A screen of films with (0001) faces for a chosen work function

This search looks among 12 films with (0001) faces for one whose work function equals 4.382 eV, within 0.060 eV. Candidates are calculated one after the other with LDA in Quantum ESPRESSO. For each candidate, the mean nearest-neighbour distance is already known from previous calculations and is listed below.

```json
[
  {"candidate": "LiHg3(0001)", "crystal structure": "P6_3/mmc", "film": "7.1 Å", "mean nearest-neighbour distance (Å)": 3.0000},
  {"candidate": "Ti(0001)", "crystal structure": "hcp", "film": "6.8 Å", "mean nearest-neighbour distance (Å)": 2.7308},
  {"candidate": "La(0001)", "crystal structure": "–", "film": "9 Å, La at the surface", "mean nearest-neighbour distance (Å)": 3.5079},
  {"candidate": "Ti2O3(0001)", "crystal structure": "R-3c", "film": "9.2 Å", "mean nearest-neighbour distance (Å)": 1.9115},
  {"candidate": "Ru3Mo(0001)", "crystal structure": "P6_3/mmc", "film": "10.7 Å", "mean nearest-neighbour distance (Å)": 2.5680},
  {"candidate": "AlCoW(0001)", "crystal structure": "P3_112", "film": "10.7 Å", "mean nearest-neighbour distance (Å)": 2.4796},
  {"candidate": "LaY2(0001)", "crystal structure": "–", "film": "9 Å, Y at the surface", "mean nearest-neighbour distance (Å)": 3.4440},
  {"candidate": "LaY(0001)", "crystal structure": "–", "film": "12 Å, Y at the surface", "mean nearest-neighbour distance (Å)": 3.3825},
  {"candidate": "Te(0001)", "crystal structure": "P3_121", "film": "9.9 Å", "mean nearest-neighbour distance (Å)": 2.8178},
  {"candidate": "Mo2P2O(0001)", "crystal structure": "R-3m", "film": "18.6 Å", "mean nearest-neighbour distance (Å)": 2.0475},
  {"candidate": "Ru(0001)", "crystal structure": "hcp", "film": "4.3 Å", "mean nearest-neighbour distance (Å)": 2.4962},
  {"candidate": "MnW3(0001)", "crystal structure": "R-3m", "film": "5.3 Å", "mean nearest-neighbour distance (Å)": 2.4380}
]
```

The choice of candidates is guided by earlier results for films with (0001) faces: there, a larger mean nearest-neighbour distance mostly comes with a smaller work function.

For the first candidate, LaY2(0001), the calculation gives 3.443 eV. To bring the value up, the next candidate should have a smaller mean nearest-neighbour distance. The choice is Ti(0001), at 2.7308 Å, which gives 4.733 eV. By a straight line through the two latest results, the target lies near a mean nearest-neighbour distance of 2.9249 Å. So next is LiHg3(0001), at 3.0000 Å: 4.365 eV. This crystal is the one that was looked for, so the search ends here.